I want to find the strain along [010] under uniaxial stress at which the volume per atom of Zr3TiSi4 (Pm) reaches 16.844 Å³, within 0.010 Å³, using r2SCAN calculations in VASP. I can only run the calculations at -3, -2, -1 and 0 %.

Run 1 at 0 %: 16.989 Å³. Result is too high. From physics, stretching a crystal usually gives it more volume. Next I ran -1 %, and it gave 16.915 Å³. A straight line through the last two runs reaches the target at about -2.0 %. The nearest setting available is -2 %, which gives 16.844 Å³. That matches 16.844 Å³ within tolerance. Done.

For the record, these are all the runs in the order they were made.

```
strain (%)	volume per atom (Å³)
0	16.989
-1	16.915
-2	16.844
```